Aim: find the strain along [110] under uniaxial stress at which the uniaxial stress of ZnNi (P4/mmm) reaches 0.554 GPa, within 0.100 GPa. Calculations with PBE in VASP answer this. Only the settings -1, -0.5, +0.5 and +1 % can be computed.

Start at −1 %. The run gives −0.992 GPa.

Result so far: too low. From physics, more stretching needs more tensile stress. The search therefore continues with +0.5 %, which gives 0.510 GPa. This matches 0.554 GPa within the tolerance. The search stops after two runs.